For Ba2ZrTiO6 (P4/mmm), a transverse strain of −0.373 % is targeted, with a tolerance of 0.050 %. The strain along [100] under uniaxial stress is varied, and each setting is calculated with PBEsol in VASP 6.6.1. The search is restricted to -2, -1, +1 and +2 %, since runs are possible at these settings alone.

A first calculation is made at −1 %. It yields 0.254 %. The last result was too high. The correction follows from the fact that a crystal that is stretched in one direction usually shrinks across it. The next run was made at +2 %. This gave −0.472 %. The target falls between the values obtained at −1 % and +2 %. A run at +1 %, which lies in between, gives −0.241 %. Between the neighbouring settings +1 % and +2 %, the result passes the target of −0.373 %. Neither of the two results is close enough to count. The closest is the one for +2 %, at −0.472 %. The target would be reached at about +1.6 % if the result varied linearly between them.